**Setting the strain along [110] under uniaxial stress so that TaRu3 (Cu3Au type) has the required Fermi velocity**

Task: determine the strain along [110] under uniaxial stress for which the Fermi velocity of TaRu3 (Cu3Au type) equals 4.87 ×10⁵ m/s to within 0.01 ×10⁵ m/s, using PBEsol calculations in VASP. Only 0, +0.5, +1 and +1.5 % may be used as settings for the runs.

The first run, at 0 %, gives 4.90 ×10⁵ m/s.
The first run, at the outermost setting, gave a value that is too high. With that, the search can only move in one direction. Next comes +1 %, with a result of 4.84 ×10⁵ m/s.
A straight line through the last two runs reaches the target at about +0.50 %. The nearest available setting is +0.5 %, which gives 4.87 ×10⁵ m/s.
That lies within the tolerance, and the search is complete after three runs.